Calculations with HSE06@PBE in GPAW were made, one candidate at a time, to find which of 8 crystals of space group R-3m that contain nitrogen reached a minimum direct gap of 2.01 eV, within 0.03 eV. Before these calculations, the structures had been relaxed using PBEsol.

The mean atomic mass of each candidate was already known and is listed in the following table.

```json
[
  {"candidate": "Zr3Sn3N8", "mean atomic mass (u)": 53},
  {"candidate": "Hf5SiN8", "mean atomic mass (u)": 74},
  {"candidate": "Sr2NCl", "mean atomic mass (u)": 56},
  {"candidate": "Sr2HN", "mean atomic mass (u)": 48},
  {"candidate": "Ba2IN", "mean atomic mass (u)": 104},
  {"candidate": "Ba2HN", "mean atomic mass (u)": 72},
  {"candidate": "Ca2HN", "mean atomic mass (u)": 24},
  {"candidate": "Sr2BN2Cl", "mean atomic mass (u)": 42}
]
```

Among crystals of space group R-3m that contain nitrogen, earlier results had shown that a higher mean atomic mass was mostly accompanied by a smaller minimum direct gap. I used this to choose the next candidate. The search began with Ba2HN, which gave 2.34 eV. The value exceeded the target, and Hf5SiN8, whose mean atomic mass of 74 u was higher, was calculated next. It gave 2.48 eV. Contrary to the rule of thumb, Hf5SiN8 moved the result away from the target. The mean atomic mass evidently did not decide the outcome on its own, and the search went on. Since the result was too high, the next candidate was chosen with a higher mean atomic mass. This was Ba2IN (104 u), which gave 2.02 eV. This was the crystal that had been sought, and the search ended there.